We searched 12 crystals of space group C222_1 for one with a volume per atom of 11.74 Å³ (within 0.50 Å³). Candidates were calculated one after another with SevenNet-0 in SevenNet. Each candidate's mean atomic mass was available before the search:

| candidate | mean atomic mass (u) |
|---|---|
| MgZn2O3 | 33.8 |
| GaPO4 | 27.4 |
| SnSiO4 | 35.1 |
| Na2ZnGeO4 | 31.0 |
| Li2BeSiO4 | 14.4 |
| SiPbO4 | 49.9 |
| ZrSiO4 | 30.6 |
| Ba2Si3Ge | 71.9 |
| SiO2 | 20.0 |
| NaLiAl2O4 | 18.5 |
| AlGaIn3P5 | 59.6 |
| Y3TaO7 | 50.9 |

Earlier results for crystals of space group C222_1 showed that those with a higher mean atomic mass mostly have a larger volume per atom. This guided the choice of candidates.

1. The search began with Y3TaO7. Its volume per atom was 13.71 Å³.
2. This was too high, so a crystal with a lower mean atomic mass came next: SiPbO4, whose mean atomic mass is 49.9 u. It gave 18.60 Å³.
3. SiPbO4 did not follow the rule of thumb: its result lay further from the target. The mean atomic mass was not all that mattered, so we kept going. Since the result was too high, we chose GaPO4, with a lower mean atomic mass (27.4 u). Its result was 15.12 Å³.
4. The value was above the target. We moved to a lower mean atomic mass and took Li2BeSiO4 (14.4 u), which gave 9.34 Å³.
5. The last two results, on a straight line, pointed to a mean atomic mass of about 19.8 u. Among those left, SiO2 (20.0 u) was nearest. Its result was 15.80 Å³.
6. Following a straight line through the last two points, we aimed for a mean atomic mass of about 16.5 u. The nearest remaining crystal, NaLiAl2O4 at 18.5 u, gave 11.94 Å³.

So this was the crystal in question, found after six runs.